Which of 9 crystals of space group C2 has an effective electron mass of 0.9 mₑ, within 0.1 mₑ? Candidates are run in turn with LDA in VASP 6.6.1. The geometries were taken from a previous relaxation with r2SCAN. Table of band gaps for all candidates, taken from earlier calculations:

```
candidate     band gap (eV)
Mg2GeSnAs2P2          0.951
Y2ScCu2AgO6           2.442
Ca3Mg3N4              0.761
K2BiSbO4              1.668
GaIn3Cd2S8            0.818
Ga3InCd2S8            0.940
Cu2B2SeS3             1.502
GeC3O8                4.259
Cs2BiSbO4             2.213
```

Among crystals of space group C2, a larger band gap has mostly gone with a larger effective electron mass in earlier results, and the search uses this to choose the next candidate.

K2BiSbO4 is calculated first and gives 0.6 mₑ. Below target. The next candidate, Cs2BiSbO4, has a larger band gap of 2.213 eV and returns 0.9 mₑ. The search ends here with this crystal. Total: two runs.